For K2TaVO6 (Amm2), the biaxial strain in the (001) plane was sought at which the minimum direct gap equals 2.388 eV to within 0.010 eV, using VASP with PBEsol. Runs can be carried out at -2.25, -1.5, -0.75 and 0 % and at no other settings.

Starting at 0 % gave 2.326 eV.

A value that was too low was obtained with the first run, which used an extreme setting. Settings on one side only are left to be tried. -0.75 % was run next and yielded 2.391 eV.

The target of 2.388 eV is thereby met within the tolerance, and the search was stopped.